The aim is to find the biaxial strain in the (0001) plane that brings the effective hole mass of B6PN5 (R3) to 0.751 mₑ with a tolerance of 0.003 mₑ. Calculations are carried out at the PBEsol level in Quantum ESPRESSO. The settings considered here are limited to -3.6, -2.4, -1.2 and 0 %.

The search begins at 0 %, where the value is 1.209 mₑ. The starting setting lay at the end of the available range and produced a value that was too high. Only settings on one side are thus admissible, and -2.4 %, tested next, gives 0.759 mₑ. The direction of the last step was correct but its size too small. Continuing to -3.6 % gives 0.751 mₑ. The result agrees with 0.751 mₑ to within the tolerance, so the search ends here, after three runs in total.